Bulk modulus among crystals that contain caesium

This search looks for a crystal among 10 crystals that contain caesium whose bulk modulus comes to 31.0 GPa, to within 1.0 GPa. Each is calculated in turn with PET-OMat-S in UPET 0.3.1. Earlier calculations supply mean nearest-neighbour distance for all candidates, listed below.

```json
[
  {"candidate": "CsRbInAgCl6", "structure": "F-43m", "mean nearest-neighbour distance (Å)": 2.82},
  {"candidate": "Cs2SnPbCl6", "structure": "P4/mmm", "mean nearest-neighbour distance (Å)": 3.06},
  {"candidate": "Cs2TlNiF6", "structure": "Fm-3m", "mean nearest-neighbour distance (Å)": 2.32},
  {"candidate": "CsNiCl3", "structure": "P6_3/mmc", "mean nearest-neighbour distance (Å)": 2.66},
  {"candidate": "Cs2NaYF6", "structure": "Fm-3m", "mean nearest-neighbour distance (Å)": 2.42},
  {"candidate": "Cs2Mg2BiSb", "structure": "P4mm", "mean nearest-neighbour distance (Å)": 3.29},
  {"candidate": "Cs3RbCl4", "structure": "Cmmm", "mean nearest-neighbour distance (Å)": 3.57},
  {"candidate": "CsLaSn2S6", "structure": "P4/mmm", "mean nearest-neighbour distance (Å)": 2.73},
  {"candidate": "CsY2AsC", "structure": "P4mm", "mean nearest-neighbour distance (Å)": 2.73},
  {"candidate": "Cs2HgPbBr6", "structure": "P4/mmm", "mean nearest-neighbour distance (Å)": 3.09}
]
```

The choice follows a trend seen before in crystals that contain caesium. A larger mean nearest-neighbour distance there mostly means a lower bulk modulus. Run 1, Cs2Mg2BiSb: 15.3 GPa. This lies below the target. A crystal with a smaller mean nearest-neighbour distance is tried next: CsRbInAgCl6, at 2.82 Å. The result is 24.8 GPa. The last two points, joined by a straight line, reach the target at mean nearest-neighbour distance ≈ 2.51 Å. Next Cs2NaYF6 (2.42 Å): 31.0 GPa. Match found after three runs: this is the crystal that was sought.